Screening crystals that contain hafnium for a target density

Among 14 crystals that contain hafnium, one with a density of 9.092 g/cm³, within 0.200 g/cm³, is sought. Calculations use r2SCAN in the unnamed code, one candidate per run.

Mean atomic mass is already known for each candidate:

| candidate | mean atomic mass (u) |
|---|---|
| ZrHf2NbO8 (R3m) | 55.76 |
| HfTiSi2S8 (I-4m2) | 44.92 |
| Hf2V2CN3 (C2/m) | 64.11 |
| Sr2HfSnO6 (Fm-3m) | 56.84 |
| Hf3TiN4 (P4/mmm) | 79.92 |
| HfTiNbO6 (Imm2) | 46.14 |
| Zr3HfO8 (I-42m) | 48.35 |
| Zr2HfNb2N5 (R3m) | 61.68 |
| HfSe (WC type) | 128.73 |
| HfTi2MoSi4 (Pm) | 60.31 |
| HfTi3O8 (I4/mmm) | 37.51 |
| ZrHfMo2O8 (C222) | 49.13 |
| ZrHfTi2N4 (P4mm) | 52.68 |
| Hf3SnO8 (P-43m) | 65.18 |

Among crystals that contain hafnium, a higher mean atomic mass has mostly gone with a higher density in earlier results. The search uses this to choose candidates. The search starts with Zr3HfO8: density is 7.136 g/cm³. The result is below target. Next is Hf3SnO8, with a higher mean atomic mass of 65.18 u, giving 9.795 g/cm³. Estimating linearly, the target corresponds to a mean atomic mass of about 60.73 u. HfTi2MoSi4, at 60.31 u, is run next and gives 6.652 g/cm³. The value is too low. Hf2V2CN3, whose mean atomic mass is higher at 64.11 u, gives 10.210 g/cm³. The result is above target. Next is Zr2HfNb2N5, with a lower mean atomic mass of 61.68 u, giving 8.972 g/cm³. The result lies within the tolerance, so the search stops at this crystal.